Sought: the biaxial strain in the (11-20) plane at which the density of GaP (wurtzite) reaches 3.964 g/cm³, within 0.010 g/cm³. This is answered by calculations with PBE+D3(BJ) in GPAW. Runs can be performed at the following settings only: 0, +1.5, +3 and +4.5 %.

A first run at +3 % gives 3.876 g/cm³. The value so far is too low. Since stretching a crystal usually lowers its density, +1.5 % was run next. It gave 3.963 g/cm³. The target of 3.964 g/cm³ is met within the tolerance. The search is complete after two runs.